## A target minimum direct gap among crystals that contain lead

Which of 10 crystals that contain lead has a minimum direct gap of 2.12 eV, within 0.09 eV? The minimum direct gap is calculated for one candidate at a time with GLLB-SC in GPAW 26.7.0. Before these calculations, the structures were relaxed with PBE.

The table lists the known mean atomic mass of every candidate.

| candidate | mean atomic mass (u) |
|---|---|
| CdPbSe2 (R3m) | 119 |
| CdPbSeS (P6_3mc) | 108 |
| CdPbTe2 (R3m) | 144 |
| SnPbO3 (cubic perovskite) | 75 |
| CsPbCl3 (I4/mcm) | 89 |
| CsPbF3 (cubic perovskite) | 79 |
| Hg2Pb2Te3Se (Cm) | 160 |
| CdPbS2 (R3m) | 96 |
| SnPb2O4 (P4_2/mbc) | 85 |
| Pb8Te3Se4S (P3m1) | 149 |

The choice follows a trend from earlier results for crystals that contain lead: where the mean atomic mass is higher, the minimum direct gap is mostly smaller.

The first candidate is CdPbS2, with a minimum direct gap of 3.15 eV.

Since the value exceeds the target, we pick CdPbSe2, with a higher mean atomic mass of 119 u. Its result is 2.51 eV.

The last result is above the target, so CdPbTe2 follows, whose mean atomic mass of 144 u is higher. It yields 2.06 eV.

This is the crystal the search was looking for. It took three runs.